The goal is to find, among 15 films that contain titanium, one with a surface energy of 1.027 J/m² ± 0.060 J/m². Each candidate is calculated with PBEsol in VASP. Known values of mean nearest-neighbour distance from earlier calculations are collected here for all candidates.

| candidate | crystal structure | film | mean nearest-neighbour distance (Å) |
|---|---|---|---|
| TiNbC2(110) | P4/mmm | 4.4 Å | 2.1192 |
| CaTiO3(001) | Pnma | 5.3 Å | 1.9331 |
| Ti3Ag(0001) | P6_3/mmc | 9.6 Å | 2.7984 |
| TiIrO4(010) | Cmmm | 9.7 Å | 1.9295 |
| TiNiS2(010) | Imm2 | 16.9 Å | 2.2701 |
| TiPdSi2(100) | Pmn2_1 | 3.9 Å | 2.4543 |
| ZrTiO4(001) | C2/m | 13.0 Å | 1.9026 |
| ZrHfTi2N4(100) | I4/mmm | 4.4 Å | 2.1098 |
| TiSi2(001) | Cmcm | 7.1 Å | 2.4533 |
| TiMo(010) | Cmmm | 11.6 Å | 2.6414 |
| TiCu2(001) | Cmcm | 8.7 Å | 2.5394 |
| TiTa2N3(001) | I4/mmm | 19.5 Å | 2.1134 |
| TiAlNi2(110) | Heusler | 4.1 Å | 2.3809 |
| HfTiN(010) | Cmmm | 14.9 Å | 2.1142 |
| ZrTiSi4(110) | C2/m | 7.0 Å | 2.4708 |

Among films that contain titanium, a larger mean nearest-neighbour distance has mostly gone with a higher surface energy in earlier results. The search uses this to pick candidates.

For TiNiS2(010), the first candidate, the calculated surface energy is 1.522 J/m². Too high. The next candidate, TiTa2N3(001), has a smaller mean nearest-neighbour distance of 2.1134 Å and gives 1.235 J/m². The last two results, on a straight line, reach the target at a mean nearest-neighbour distance of about 1.9998 Å. We take CaTiO3(001) (1.9331 Å), the nearest remaining, and get 0.990 J/m². This crystal matches the target of 1.027 J/m², and the search ends after three runs.